## Control of the maximum zone-centre phonon frequency without LO shift of PH20C20S12O4F6 (P-1) by pressure

We searched for the pressure at which the maximum zone-centre phonon frequency without LO shift of PH20C20S12O4F6 (P-1) equals 3091.96 cm⁻¹ to within 3.00 cm⁻¹. All runs used rVV10 as implemented in the unnamed plane-wave code. Runs can be performed at 0, 1.5, 3 and 6 GPa, and at no other setting.

The starting point was 0 GPa, which gave 3086.06 cm⁻¹. At the end of the range, the first run fell short of the target. This leaves only settings on one side as candidates. We therefore turn to 1.5 GPa. It gives 3100.48 cm⁻¹. The search ends without a suitable setting. The neighbouring settings 0 GPa and 1.5 GPa bracket the target of 3091.96 cm⁻¹. Both results lie outside the tolerance. The nearer result is 3086.06 cm⁻¹, obtained at 0 GPa. Linear interpolation places the target at about 0.6 GPa.